The target was an ionisation energy of 4.89 eV, within 0.10 eV, among 10 films with (100) faces. Calculations used HSE06 in VASP 6.6.1, one candidate at a time. Structure relaxation had been done earlier with PBE. Values of band gap for all candidates were available from earlier calculations and are tabulated below.

| candidate | crystal structure | film | band gap (eV) |
|---|---|---|---|
| Zn3Te2S(100) | I-4m2 | 6.3 Å | 2.3 |
| HfTiO4(100) | P2_1 | 4.9 Å | 4.2 |
| SiGe2(100) | Pmn2_1 | 6.0 Å, H-capped | 2.3 |
| BaZrS3(100) | Pnma | 10.8 Å | 1.8 |
| CaLaAlO4(100) | I4mm | 9.3 Å | 3.8 |
| Si3GeSn2(100) | Imm2 | 8.3 Å, H-capped | 1.4 |
| Mg6SiGeSn(100) | Imm2 | 9.2 Å | 0.9 |
| GeO2(100) | rutile | 11.2 Å | 3.5 |
| Pb5Se4S(100) | Immm | 8.7 Å | 1.7 |
| YTaO4(100) | I-4m2 | 8.0 Å | 5.0 |

The choice of candidates followed a trend seen in earlier results for films with (100) faces: where the band gap was larger, the ionisation energy was mostly higher as well. The first candidate was GeO2(100), with a calculated ionisation energy of 9.74 eV. Too high. A smaller band gap was sought, and Mg6SiGeSn(100), at 0.9 eV, gave 4.02 eV. The last two results, joined by a straight line, pointed to a band gap of about 1.3 eV. Among the remaining crystals, Si3GeSn2(100) was closest at 1.4 eV, giving 4.84 eV. This crystal met the target, so the search stopped here.